To find which of 13 crystals of three elements has a volume per atom of 15.4 Å³ within 0.6 Å³, calculations with PBEsol in Quantum ESPRESSO were carried out candidate by candidate.

The mean atomic mass of each candidate is already known and is listed below.

| candidate | structure | mean atomic mass (u) |
|---|---|---|
| KYF4 | R-3m | 34 |
| Sc3Se3N | P-62m | 55 |
| Ni2AgGe | Heusler | 74 |
| RuWO5 | Amm2 | 52 |
| La3In4Ge | I4/mcm | 119 |
| Nb2InC | P6_3/mmc | 78 |
| TiMoN2 | P-3m1 | 43 |
| TiVSi4 | Amm2 | 35 |
| Pb3BiN | Pm-3m | 169 |
| Sn2SeS | P4/mmm | 87 |
| ZnCdTe2 | R3m | 108 |
| FeSeS | P2/m | 56 |
| ZnCu3Pd2 | P-3m1 | 78 |

In the search, use was made of the tendency, seen in earlier results for crystals of three elements, of a higher mean atomic mass to go mostly with a larger volume per atom.

The search was begun with RuWO5, for which 12.8 Å³ was obtained. Too low a result led to the choice of a crystal with a higher mean atomic mass, namely Ni2AgGe (74 u), which yielded 12.7 Å³. The calculation for Ni2AgGe contradicted the rule of thumb by moving away from the target. Other factors besides the mean atomic mass are therefore involved, and the search was continued. As the value fell short of the target, Nb2InC, whose mean atomic mass is higher at 78 u, was calculated next and gave 15.5 Å³. Since the result corresponds to the target of 15.4 Å³, this crystal was taken as the one sought.